The aim was to find the pressure that brings the density of VGaO4 (Cmmm) to 5.421 g/cm³, within a tolerance of 0.020 g/cm³, on the basis of PBEsol calculations carried out in VASP. Runs can be carried out only at 0, 5, 10 and 15 GPa, with no intermediate settings.

Starting at 0 GPa, we obtain 5.188 g/cm³. It is known that pressure raises the density. As the value reached so far is too low, the search moves to the side this points to, where 5 GPa gives 5.317 g/cm³. A straight line through the last two runs reaches the target at about 9.0 GPa. The nearest available setting is 10 GPa, which gives 5.431 g/cm³. The value is within the tolerance, which ends the search.